To find the pressure for which the band gap of Al3AsP2 (P3m1) equals 1.585 eV within 0.005 eV, we run a series of r2SCAN+D3(BJ) calculations in GPAW 26.7.0. All calculations start from structures that had already been relaxed with PBEsol. We can run calculations at 0, 1, 2 and 4 GPa, and at no other settings.

A first calculation at 0 GPa yields 1.681 eV. With the first run already at an end of the range and its value too high, there was just one direction left to go. Moving that way to 2 GPa gave 1.632 eV. A linear estimate from the last two results puts the target near 3.9 GPa. We therefore run at 4 GPa, the closest available setting, and obtain 1.585 eV. This is close enough to the target of 1.585 eV, within the tolerance, and the search ends after three runs.